Our question concerns Zr4Ge3Sn (P3m1): for which biaxial strain in the (0001) plane is its density of states near the Fermi level equal to 0.663 states/eV per atom, within a tolerance of 0.005 states/eV per atom? We answer it by calculation, using GPAW 26.7.0 with local orbitals with PBE. It should be mentioned that the crystal structures were taken from an earlier relaxation with PBEsol. Only the settings -1.2, 0, +1.2 and +2.4 % are available for the calculations.

Our starting point is 0 %, which gives 0.638 states/eV per atom. We are below the target, and from one result we cannot yet tell the direction. We therefore calculate at +1.2 % as well, with the result 0.666 states/eV per atom. Since this value is close enough to the target of 0.663 states/eV per atom, the search is complete. It took two runs. An interpolation between the runs suggests that the value of exactly 0.663 states/eV per atom corresponds to roughly +1.07 %.